Which of 10 crystals that contain vanadium has a maximum zone-centre phonon frequency without LO shift of 373 cm⁻¹, within 10 cm⁻¹? I calculate the maximum zone-centre phonon frequency without LO shift with MACE-MPA-0 in MACE, one candidate at a time. From earlier calculations I already have the bulk modulus for every candidate:

| candidate | structure | bulk modulus (GPa) |
|---|---|---|
| VW2Si6 | C2/m | 258.4 |
| V2CoNiSi2 | P-4m2 | 185.2 |
| ScVAl2 | Pmmm | 102.9 |
| CaMgV2P4 | P4/mmm | 70.2 |
| HfVN2 | P3m1 | 243.1 |
| HfVC | Pnma | 138.7 |
| Nb4VAlN6 | P3m1 | 277.9 |
| ScVAlAs | Pmn2_1 | 104.3 |
| NbVSiC | R3m | 175.5 |
| Hf2Ti2VN5 | I4/mmm | 244.9 |

I choose the next candidate using a trend seen earlier for crystals that contain vanadium: where the bulk modulus is higher, the maximum zone-centre phonon frequency without LO shift is mostly higher as well.

1. For Hf2Ti2VN5, the first candidate, the maximum zone-centre phonon frequency without LO shift comes out as 629 cm⁻¹.
2. That is too high, so I take a crystal with a lower bulk modulus next: ScVAlAs, whose bulk modulus is 104.3 GPa. It gives 321 cm⁻¹.
3. A linear estimate from the last two results gives a bulk modulus of roughly 128.0 GPa. The closest remaining candidate is HfVC (138.7 GPa), which yields 515 cm⁻¹.

After three runs, I stopped the search at this point. The results so far and the rule guiding the search place the wanted crystal at a bulk modulus between 104.3 GPa and 138.7 GPa, yet none of the candidates I have not tried falls in that interval. The closest result was that of ScVAlAs, at 321 cm⁻¹.